For Ti4Si3Ge (P2/m), we look for the biaxial strain in the (001) plane that gives an in-plane stress of 1.61 GPa, accepting a deviation of 0.20 GPa. The runs are done with UPET 0.3.1 at the PET-OMat-S level. Each run must use one of the settings -1, -0.5, +0.5 and +1 %. Other settings are not available.

We start at -1 % and obtain -1.66 GPa.
Known from physics: more stretching needs more tensile stress. With the current value too low, the search moves to +0.5 % and obtains 0.78 GPa.
A straight line through the last two runs reaches the target at about +1.01 %. The nearest available setting is +1 %, which gives 1.48 GPa.
That is close enough to the target, and no further run is needed.

The following table summarises the runs in the sequence in which they were performed.

| strain (%) | in-plane stress (GPa) |
|---|---|
| -1 | -1.66 |
| 0.5 | 0.78 |
| 1 | 1.48 |